I have 13 crystals that contain indium to choose from, and I want one with an elastic constant C11 of 72.86 GPa within 4.00 GPa. I compute the elastic constant C11 for one candidate at a time, with SevenNet-l3i5 in SevenNet 0.13.0.

For each candidate, the formation energy from earlier calculations is listed below.

```
candidate	structure	formation energy (eV/atom)
AlIn3Bi4	P-43m	0.03
InCoAu2Sb	P3m1	0.18
InAuTeSe	P3m1	-0.22
Al2GaInS6	R3	-0.75
GaInSe2	P4/mmm	-0.38
In4Ni	I4/mmm	-0.03
ScAlGaInSe6	R3	-0.79
Mg4NbInO8	I-4	-2.35
LiInSe	P4/mmm	-0.51
AlInCu2Te4	I-4	-0.32
InAs	wurtzite	-0.24
InAg3Au	R3m	0.02
GaInCu2O5	P6_3/mmc	-1.11
```

For crystals that contain indium, the elastic constant C11 is mostly lower where the formation energy is higher, according to earlier results. This guided my choice.

I started with GaInCu2O5. Its elastic constant C11 comes out as 176.42 GPa. Above target, so the next candidate is InCoAu2Sb, with a higher formation energy of 0.18 eV/atom. It gives 73.60 GPa. With this result, I have found the crystal I was looking for, after two runs.